We want to find the biaxial strain in the (001) plane that brings the density of NiCu4Ag2Pt (P4/mmm) to 11.63 g/cm³, with a tolerance of 0.01 g/cm³, using PBEsol calculations in the unnamed code. The setting cannot be varied freely here, because results can be obtained at -2.4, -1.2, 0, +1.2 and +2.4 % and at no other values.

A first calculation at 0 % yields 11.57 g/cm³.

So far the value is too low. Since stretching a crystal usually lowers its density, the next setting should lie on the side that corrects this, and we therefore try −1.2 %, which gives 11.63 g/cm³.

Since this is close enough to the target of 11.63 g/cm³, no further runs are needed.